### Searching crystals of 5 elements for a chosen band gap

The task is to find which of 12 crystals of 5 elements comes to a band gap of 3.68 eV, allowing 0.10 eV. The candidates are calculated with r2SCAN in VASP 6.6.1, one at a time. The crystal structures used here had been relaxed beforehand with a different method, PBE.

The table below lists the known mean atomic mass for each of the candidates.

| candidate | structure | mean atomic mass (u) |
|---|---|---|
| SrCaHfBiO6 | F-43m | 61.12 |
| CsAgH4SO5 | Cm | 29.74 |
| Na2LiC3N3O3 | Cm | 14.91 |
| ZrHfNb2MoN5 | Imm2 | 62.15 |
| SrZrHfPbO6 | Pm | 66.05 |
| Mg3SnPb2Se3S3 | Cm | 78.26 |
| SrZrSnPbO6 | Pm | 60.07 |
| YAl4Ga2InO12 | R3 | 32.15 |
| MgZnH4Se2O10 | P-1 | 22.87 |
| Bi3SbAsClO4 | Cm | 92.31 |
| BiSbAsPO10 | P1 | 42.62 |
| Sc3ZrHf2FeTe2 | Amm2 | 99.35 |

Earlier results for crystals of 5 elements show that those with a higher mean atomic mass mostly have a lower value of the band gap. This was used to guide the choice of candidates. ZrHfNb2MoN5 is calculated first, with a result of 0.00 eV. The result lies below the target, so Na2LiC3N3O3 is tried next, as its mean atomic mass is lower (14.91 u). It gives 4.99 eV. A linear estimate points to a mean atomic mass of about 27.31 u. Among the remaining crystals, CsAgH4SO5 is closest (29.74 u). For it, 3.45 eV is found. Since the result is below the target, a crystal with a lower mean atomic mass is chosen next. This is MgZnH4Se2O10, whose mean atomic mass is 22.87 u, and it gives 3.68 eV. This matches the target of 3.68 eV within the tolerance, so the search among the crystals ends here.